Problem: for CaLaTi2O6 (Fm-3m), which pressure brings the mean nearest-neighbour distance to 2.0940 Å within 0.0010 Å? Each trial is an r2SCAN calculation in the unnamed plane-wave code. We may compute the crystal at 0, 1.5, 3, 4.5 and 6 GPa and at no other setting.

At 6 GPa, the first run gives 2.0890 Å. With the value too low and given that pressure usually brings the atoms closer together, the search moves to 4.5 GPa. Result: 2.0938 Å. This matches 2.0940 Å within the tolerance, which ends the search.